**Finding the biaxial strain in the (0001) plane that gives Si3Ge (R3m) a chosen strain normal to the plane**

Suppose we need the strain normal to the plane of Si3Ge (R3m) to be 0.67 %, within 0.06 %. We find the biaxial strain in the (0001) plane that achieves this by calculating with PBEsol in VASP 6.6.1 at one setting after another. Runs were not possible at arbitrary settings. We could use -1.5, -0.75, +0.75 and +1.5 % and no others.

Our first calculation is at +1.5 %. The result is -0.62 %. The result so far is too low. Since a crystal that is stretched in a plane usually gets thinner across it, the next setting should lie on the side that corrects this, so we ran -0.75 %, which gave 0.33 %.

The last two runs define a straight line, and it meets the target at about -1.56 %. Since -1.5 % is the nearest setting we can use, we run there and find 0.67 %. This result meets the target within the tolerance, so we stopped the search at this point.